Target: a change in volume per atom of 1.75 %, within 0.08 %, among 11 silver-doped crystals. Calculations are PBEsol in VASP 6.6.1, one candidate per run.

From earlier calculations I already have the distance to the site's neighbours of each candidate:

```
candidate,crystal structure,defect,mean distance to neighbours (Å)
Au,fcc,"Ag-doped, cell of 27 atoms",2.88
SrPd2,cubic Laves,"Ag-doped, cell of 24 atoms",2.76
Al2CuRh,Pmm2,"Ag-doped, cell of 24 atoms",2.66
Zr2Ir,I4/mcm,"Ag-doped, cell of 24 atoms",2.84
MgAl7,R-3m,"Ag-doped, cell of 32 atoms",2.91
Mg3ZnS4,Pm-3m,"Ag-doped, cell of 32 atoms",2.67
CdS,rock salt,"Ag-doped, cell of 32 atoms",2.70
Mg4GaBi,R-3m,"Ag-doped, cell of 24 atoms",3.02
AuPd,R-3m,"Ag-doped, cell of 32 atoms",2.81
Hf2PtIrSi2,Pmc2_1,"Ag-doped, cell of 24 atoms",2.53
In3Au2Sb,R3m,"Ag-doped, cell of 24 atoms",2.88
```

For silver-doped crystals, earlier results suggest that when the distance to the site's neighbours is larger, the change in volume per atom is mostly smaller. That guides my next pick. Starting with Ag-doped Mg4GaBi, I get a change in volume per atom of −0.86 %. That is too low, so next is a crystal with a smaller distance to the site's neighbours: Ag-doped Al2CuRh, at 2.66 Å. It gives 1.77 %. This is within tolerance, so the search ends here after two runs.